The volume per atom of Ge2Sn (P-6m2) was calculated with GPAW at the PBE level for several values of the biaxial strain in the (0001) plane, until a value of 28.310 Å³ was reached within 0.070 Å³. No runs are possible at settings other than -1, 0, +1 and +2 %.

The search was started at -1 %, where 27.403 Å³ was found.
The value obtained so far was too low. Since stretching a crystal usually gives it more volume, the search moved to +1 %, which gave 28.328 Å³.
This meets the target: at +1 %, a value of 28.328 Å³ is obtained, close to 28.310 Å³, after two runs.
Interpolation between the runs places a value of exactly 28.310 Å³ at about +0.96 %.